# Thickness of a film with (10-10) faces as a means to set the ionisation energy of BP (wurtzite)

For BP (wurtzite), the ionisation energy is to reach 5.036 eV, within 0.010 eV. The thickness of a film with (10-10) faces needed for this is found with PBE calculations in Quantum ESPRESSO. The calculations cover only the settings 8.3, 11.1, 13.9 and 16.6 Å.

Starting at 16.6 Å, the value is 4.923 eV.

The opening run used the extreme setting at one end. Its result was too low. So the search moves inward to 13.9 Å. This gives 4.966 eV.

This is closer, but still short of the target. The next run goes on to 8.3 Å. It gives 5.158 eV.

The runs at 8.3 Å and 13.9 Å lie on either side of the target. The next one is at 11.1 Å, between them. The result is 5.033 eV.

With this, the target is reached. Four runs were needed in total.